Which of 12 crystals of two elements has a Fermi velocity of 4.59 ×10⁵ m/s, within 0.30 ×10⁵ m/s? To find out, we calculate the Fermi velocity of one candidate after another with PBEsol+D3(BJ) in GPAW. The crystal structures used here had been relaxed beforehand with PBEsol. Known values of the mean atomic mass for the candidates are collected in this table.

```
candidate             mean atomic mass (u)
LiC (WC type)                          9.5
MgHg (CsCl type)                     112.4
LiC (P6_3/mmc)                         9.5
SrMg (CsCl type)                      56.0
InSb (I-4m2)                         118.3
Mg3Bi (Cu3Au type)                    70.5
LiC (rock salt)                        9.5
InBi (P4/mmm)                        161.9
InAs (C2/m)                           94.9
AlSb (NiAs type)                      74.4
Al2Cu (antifluorite)                  39.2
Ag3Sb (Pmm2)                         111.3
```

Earlier results for crystals of two elements show that those with a higher mean atomic mass mostly have a higher Fermi velocity. This guides the choice of the next candidate.

1. A first calculation, for InBi, yields 9.80 ×10⁵ m/s.
2. That is above the target, so we choose AlSb, whose mean atomic mass of 74.4 u is lower. It gives 8.16 ×10⁵ m/s.
3. Since the value is too high, the next candidate is LiC (P6_3/mmc), with a lower mean atomic mass of 9.5 u. Its result is 4.56 ×10⁵ m/s.

This is the crystal that was looked for, so the search ends here.